### Screening crystals of three elements for a given density of states near the Fermi level

Using RPBE in the unnamed plane-wave code, calculate the density of states near the Fermi level of 8 crystals of three elements one by one until one comes to 0.998 states/eV per atom within 0.040 states/eV per atom. Before these runs the structures were relaxed with a different method, PBEsol. Known mean atomic mass for all candidates:

```
candidate  structure  mean atomic mass (u)
MnCuF4          Cmmm                  32.4
GaAl3As4       P-3m1                  56.3
Fe2NiRu       P4/mmm                  67.9
LaMnZn2       P4/mmm                  81.2
FeNi2Pt         Cmmm                  92.1
CoNi2Pt         Cmmm                  92.8
MnNi2Pt         Cmmm                  91.9
MnCrF4          Cmmm                  30.5
```

Earlier results for crystals of three elements show that those with a higher mean atomic mass mostly have a higher density of states near the Fermi level. Used this to choose the next candidate. Started with LaMnZn2. Its density of states near the Fermi level comes out at 0.760 states/eV per atom. The value is too low, so the next pick has a higher mean atomic mass. CoNi2Pt, with 92.8 u, gives 1.328 states/eV per atom. A straight line through the last two results puts the target at a mean atomic mass of about 86.1 u. Nearest of those left is MnNi2Pt, at 91.9 u, and it gives 0.817 states/eV per atom. Too low, so next a crystal with a higher mean atomic mass: FeNi2Pt (mean atomic mass 92.1 u), which gives 1.017 states/eV per atom. Match found: this is the crystal that was looked for. Search closed.